This problem asks for the strain along [1-100] under uniaxial stress that brings the transverse strain of SnSe2 (CdI2 type) to -0.686 %, within 0.070 %. Each run is a PBE+D3(BJ) calculation in VASP 6.6.1. Runs are possible at -2, -1, +1 and +2 %, and at no intermediate or other setting.

Starting at +1 %, the calculation gives -0.335 %. The current value is too high. It is known that a crystal that is stretched in one direction usually shrinks across it, so the search continues with +2 %, which yields -0.688 %. This result is acceptable within the tolerance, which ends the search.